Finding the strain along [001] under uniaxial stress that gives Cu3AsS4 (P-43m) a chosen volume per atom

We vary the strain along [001] under uniaxial stress for Cu3AsS4 (P-43m). The goal is a volume per atom of 17.866 Å³, within 0.007 Å³. The calculations use PBEsol in Quantum ESPRESSO. The runs are limited to 0, +1, +2 and +3 %.

We begin with 0 %. This gives 17.853 Å³. So far the result is too low. Since stretching a crystal usually gives it more volume, we move to +2 %. The result is 17.921 Å³. The runs at 0 % and +2 % bracket the target. We try +1 %, which lies between them. The result is 17.889 Å³. The target, 17.866 Å³, falls between the results for 0 % and +1 %. No setting lies between these two. Neither result is close enough. The best available is 0 %, which gives 17.853 Å³. Linear interpolation puts the target at about +0.4 %.